Task: find the pressure at which the effective hole mass of H11C16N3 (P-1) reaches 1.524 mₑ, within 0.040 mₑ. Calculations with rVV10 in the unnamed plane-wave code. Runs are available only at 0, 1, 2 and 3 GPa.

Run 1, at 0 GPa: 2.416 mₑ. Result of the first run is above the target. That run already sat at the limit of the range, so the search can only move one way. 2 GPa gives 1.664 mₑ.

The last step helped but did not reach the target, so 3 GPa is next. It gives 1.536 mₑ. That meets the tolerance. No further runs needed.